### Finding the number of layers at which GaInSeS (R3m) reaches a target minimum direct gap

We sought the number of layers at which the minimum direct gap of GaInSeS (R3m) reaches 2.0 eV, within 0.1 eV, using PBE+D3(BJ) calculations in GPAW. Only the settings 1, 2, 3 and 4 layers are accessible in the present set of runs.

At 3 layers, the initial calculation yields 0.9 eV. The value falls short of the target, and with a single run the direction is unknown. At 1 layer, a second calculation gives 2.0 eV. With 2.0 eV at 1 layer, the search ends after two runs.